## Adjusting shear strain between [010] and [100] in TaNb4CN4 (Amm2) until the mean nearest-neighbour distance matches the target

Using r2SCAN in VASP, I vary the shear strain between [010] and [100] until the mean nearest-neighbour distance of TaNb4CN4 (Amm2) is 2.2208 Å to within 0.0007 Å. For this, I am restricted to runs at 0, +0.75, +1.5 and +2.25 %.

At 0 % the result is 2.2249 Å.

My starting point was already at the end of the range, and the result there was too high. That leaves only one direction to go, so the next run was +0.75 %, which gave 2.2209 Å. Good enough: the result is within tolerance, and I made two runs in total.